We want to find the share of Ni replaced by Pt at which ScNi5 (P6/mmm) has a density of states near the Fermi level of 1.164 states/eV per atom, to within 0.020 states/eV per atom, using PBEsol in VASP. Because runs can only be done at 0, 20, 60, 80 and 100 %, the question has to be settled at one of these settings.

At 100 %, the first calculation yields 0.718 states/eV per atom.

Since the extreme setting we began with gave a value that was too low, the search could only proceed in one direction. Running 80 % next gave 0.818 states/eV per atom.

Drawing a straight line through the last two results puts the target near 11 %, so we run at 20 %, the closest setting available, and get 1.102 states/eV per atom.

A linear estimate based on the last two runs suggests about 7 %, so the next run is at 0 %, which comes out at 1.162 states/eV per atom.

With that, the result sits within the tolerance of the target, and the search closes after four runs.